Screening crystals of space group I-4 that contain lead for a target minimum direct gap

The question was which of 10 crystals of space group I-4 that contain lead had a minimum direct gap of 1.239 eV, within 0.100 eV. The minimum direct gap was calculated for one candidate at a time with r2SCAN in VASP. Below, each candidate is listed with its mean nearest-neighbour distance, taken from earlier calculations.

```
candidate   mean nearest-neighbour distance (Å)
SiSnPb2P4                                2.4531
ZnSnPbSe4                                2.5664
ZrGe5Pb4                                 2.7083
HfGe5Pb4                                 2.6936
Si9Pb                                    2.3827
WPb2TeO8                                 1.9487
SiPbO4                                   1.7035
Si2Ge4SnPb                               2.4773
BaZrHfPbO6                               2.2134
SiSnPb2As4                               2.5488
```

Earlier results for crystals of space group I-4 that contain lead showed that those with a larger mean nearest-neighbour distance mostly had a smaller minimum direct gap, and this guided the choice of candidates.

1. The search began with Si2Ge4SnPb, which gave 0.271 eV.
2. A candidate with a smaller mean nearest-neighbour distance was needed because the result was too low. BaZrHfPbO6, with 2.2134 Å, gave 3.932 eV.
3. The straight line through the last two points reached the target at a mean nearest-neighbour distance near 2.4075 Å. The next candidate was therefore Si9Pb, whose mean nearest-neighbour distance is 2.3827 Å. It gave 1.301 eV.

The search ended here, since this was the crystal that had been sought.